# Choice of a crystal with a prescribed Young's modulus from crystals that contain molybdenum

To find which of 12 crystals that contain molybdenum has a Young's modulus of 194.0 GPa within 20.0 GPa, I calculated the candidates one by one using the unnamed plane-wave code at the PBEsol level.

The table below lists the volume per atom of each candidate, taken from earlier calculations.

| candidate | structure | volume per atom (Å³) |
|---|---|---|
| TiMoN2 | P312 | 9.6 |
| TaMo2C2N | P-3m1 | 10.4 |
| AlIrWMo | Pmmm | 14.7 |
| TaMoN2 | Pmm2 | 10.3 |
| Ta2MoN3 | P-6 | 11.0 |
| TaMoN2 | P6_3/mmc | 10.2 |
| TiMo3 | Pm-3n | 15.5 |
| LaVMo2 | P2/m | 19.0 |
| GaMoO4 | Cmmm | 10.4 |
| MgMoO4 | I4_1/a | 10.8 |
| ZrHfMo2N4 | P2/m | 10.8 |
| AlRhRuMo | P4mm | 13.7 |

In earlier results for crystals that contain molybdenum, those with a larger volume per atom mostly had a lower Young's modulus. I relied on this when choosing the next candidate.

1. I began with TaMo2C2N, which gave 392.1 GPa.
2. The value was too high. AlRhRuMo has a larger volume per atom (13.7 Å³) and gave 327.3 GPa.
3. As the result was above the target, the next candidate needed a larger volume per atom. TiMo3, with 15.5 Å³, gave 190.7 GPa.

This crystal is the one that was sought, and the search ended after three runs.